**Matching a wanted ionisation energy within films with (11-20) faces that contain oxygen**

This search goes through 12 films with (11-20) faces that contain oxygen looking for an ionisation energy of 4.316 eV, within 0.100 eV. We run PBE in the unnamed code on one candidate at a time.

We already have the mean nearest-neighbour distance for all candidates from earlier work, as follows.

```
candidate        crystal structure    film  mean nearest-neighbour distance (Å)
Al2O3(11-20)                  R-3c   9.6 Å                                 1.84
TiAlO3(11-20)                  R-3   9.9 Å                                 1.87
MgBe3O4(11-20)                P3m1   7.2 Å                                 1.64
BaSrO2(11-20)                 R-3m   7.6 Å                                 2.40
Ga2O3(11-20)                   R-3   7.6 Å                                 1.86
AlGaO3(11-20)                  R-3   9.9 Å                                 1.86
MgZnO2(11-20)                 P3m1   8.2 Å                                 1.94
Y2O3(11-20)                  P-3m1   7.3 Å                                 2.17
HgSnCO(11-20)                  R3m  14.5 Å                                 2.07
MgZn2O3(11-20)                P3m1   6.5 Å                                 1.92
KBrO3(11-20)                   R3m  18.1 Å                                 1.91
MgAlInO4(11-20)                R3m   8.3 Å                                 1.93
```

Among films with (11-20) faces that contain oxygen, a larger mean nearest-neighbour distance has mostly gone with a lower ionisation energy in earlier results, so that is our guide here.

1. The search opens with Al2O3(11-20). Its ionisation energy is 6.929 eV.
2. The value is too high, so we went for Y2O3(11-20), which has a larger mean nearest-neighbour distance of 2.17 Å. It gives 4.368 eV.

That matches the target of 4.316 eV, so this crystal is our answer and the search is done.